The minimum direct gap of PtSnS4 (P3m1) is to be brought to 1.37 eV, within 0.01 eV, by choice of the biaxial strain in the (0001) plane. Runs at several settings are calculated with LDA in GPAW 26.7.0. The calculations were done on structures that had previously been relaxed with rev-vdW-DF2. Only the settings -3, -2, -1 and 0 % can be used for the runs.

A first run at 0 % gives 1.32 eV. Too low a value was returned by the first run, made at an extreme setting. This left settings on a single side, of which −1 % was taken next. It gave 1.37 eV. With this, the target of 1.37 eV is met within the tolerance, and the search is ended.